For RhRu (C2), the pressure is varied until the calculated density equals 12.87 g/cm³ within 0.03 g/cm³. All runs use PBEsol in SIESTA. Calculations are available only at the settings 0, 4, 8, 12 and 16 GPa.

Starting at 0 GPa, the calculation produces 12.58 g/cm³. At this stage the value was too low. It is known that pressure raises the density. The search therefore turned to 8 GPa, and the result was 12.87 g/cm³. Since this value is within the tolerance of the target value, no further runs are needed.